Picking one of the crystals of three elements by its longitudinal speed of sound

We search 11 crystals of three elements for a longitudinal speed of sound of 2.8 km/s, allowing a deviation of 0.2 km/s. The calculations, one candidate at a time, use PET-OMat-S in UPET 0.3.1. The following table shows the mean nearest-neighbour distance for each candidate, as obtained in earlier calculations.

```json
[
  {"candidate": "Ta3NbSe8", "structure": "C2/m", "mean nearest-neighbour distance (Å)": 2.57},
  {"candidate": "ZnCdSe2", "structure": "Pmc2_1", "mean nearest-neighbour distance (Å)": 2.54},
  {"candidate": "Lu3Sc5Se", "structure": "P-62m", "mean nearest-neighbour distance (Å)": 3.04},
  {"candidate": "Fe2NiPt5", "structure": "I4/mmm", "mean nearest-neighbour distance (Å)": 2.72},
  {"candidate": "HfSi4C5", "structure": "R3m", "mean nearest-neighbour distance (Å)": 1.93},
  {"candidate": "NbZn2Fe", "structure": "P4/mmm", "mean nearest-neighbour distance (Å)": 2.66},
  {"candidate": "In2MoO6", "structure": "P-31m", "mean nearest-neighbour distance (Å)": 2.00},
  {"candidate": "Co2PCl", "structure": "P-4m2", "mean nearest-neighbour distance (Å)": 2.22},
  {"candidate": "Mg4MnN4", "structure": "P-43m", "mean nearest-neighbour distance (Å)": 2.08},
  {"candidate": "Ge3Sn3N8", "structure": "R3", "mean nearest-neighbour distance (Å)": 1.91},
  {"candidate": "LaSnPb2", "structure": "P4/mmm", "mean nearest-neighbour distance (Å)": 3.47}
]
```

Among crystals of three elements, earlier results show that the longitudinal speed of sound is mostly lower when the mean nearest-neighbour distance is larger, which gives us a sensible order in which to test the candidates.

We begin the search with In2MoO6, obtaining a longitudinal speed of sound of 6.7 km/s. Since we are above the target, the next candidate should have a larger mean nearest-neighbour distance. We choose Lu3Sc5Se, whose mean nearest-neighbour distance is 3.04 Å, and get 3.8 km/s. From the last two results, a linear estimate gives a mean nearest-neighbour distance of roughly 3.40 Å. Among the candidates left, LaSnPb2 is nearest with 3.47 Å. The result is 2.8 km/s. This matches the target of 2.8 km/s, so the search stops after three runs.